La2FeBiO6 (R-3): adjusting strain along [1-100] under uniaxial stress to reach a chosen uniaxial stress

We look for the strain along [1-100] under uniaxial stress that gives La2FeBiO6 (R-3) a uniaxial stress of 0.96 GPa, to within 0.20 GPa, using MACE-MPA-0 in MACE. We can run the calculations only at -1.6, -0.8, +0.8 and +1.6 %.

First run at −1.6 %: −1.75 GPa.

We know that more stretching needs more tensile stress. With the value too low, the next setting is +0.8 %, and it returns 0.90 GPa.

The result falls within the tolerance, and the search ends.